Search over 11 crystals that contain tellurium for an effective hole mass of 0.398 mₑ within 0.010 mₑ. Method: PBEsol in the unnamed plane-wave code, one candidate per run. Minimum direct gap for each candidate, from earlier calculations:

```
candidate    structure  minimum direct gap (eV)
Zn3TeSeS          Imm2                     1.05
Na2LiCuTe2       P-6m2                     0.72
Zn4PbTe5           R3m                     1.17
Cs2TeCl6         Fm-3m                     2.78
SrCaTe2         P4/mmm                     1.47
Mg2BeCd2Te5        R3m                     1.42
LiAlTe2          I-42d                     2.25
GaInTe5            I-4                     0.94
Zn2TeSe           P3m1                     0.47
ZnCd4Te4Se         R3m                     0.39
Pb4Te2SeS         P2/m                     0.38
```

The choice is guided by earlier results for crystals that contain tellurium: a larger minimum direct gap mostly means a larger effective hole mass.

1. The first candidate is Pb4Te2SeS, with an effective hole mass of 0.102 mₑ.
2. Too low, hence Na2LiCuTe2, with minimum direct gap 0.72 eV, which is larger. It gives 0.179 mₑ.
3. A linear estimate places the target near a minimum direct gap of 1.69 eV. Of the remaining candidates, SrCaTe2 (1.47 eV) is closest and yields 0.312 mₑ.
4. Too low. Next is LiAlTe2, whose minimum direct gap is larger (2.25 eV). Result: 0.396 mₑ.

This is the crystal sought. The search took four runs.